The search concerns AlRh (CsCl type) and asks which strain along [111] under uniaxial stress brings its volume per atom to 13.064 Å³, within 0.005 Å³. The answer is obtained from PET-OMAD-S calculations in UPET 0.3.1. Calculations are available only at -1.5, -1, -0.5 and 0 %.

Starting at 0 %, the calculation gives 13.096 Å³. The value obtained so far is too high. Since stretching a crystal usually gives it more volume, the next setting is -0.5 %, which gives 13.063 Å³. This satisfies the tolerance. The search therefore ends, having required two runs in total. Interpolated between the calculated points, exactly 13.064 Å³ would be attained at about -0.485 %.